How the strain along [11-20] under uniaxial stress sets the band gap of Mg2ZrTiS6 (R3)

We look for the strain along [11-20] under uniaxial stress that brings the band gap of Mg2ZrTiS6 (R3) to 1.83 eV, with a tolerance of 0.02 eV. The calculations use HSEsol as implemented in the unnamed plane-wave code. The structures used here come from a prior relaxation with PBE. The choice is restricted to the settings -3, -2, -1 and 0 %, since runs are possible at these values only.

The search begins at −3 %, with a result of 1.78 eV.

With the first run already at an end of the range and its value too low, there was just one direction left to go. Moving that way to −2 % gave 1.86 eV.

The target of 1.83 eV falls in the gap between two neighbouring settings, −3 % and −2 %. Since neither result is within the tolerance, there is no setting to report. The best available is −2 %, which gives 1.86 eV, and a linear estimate between the two places the target at about −2.4 %.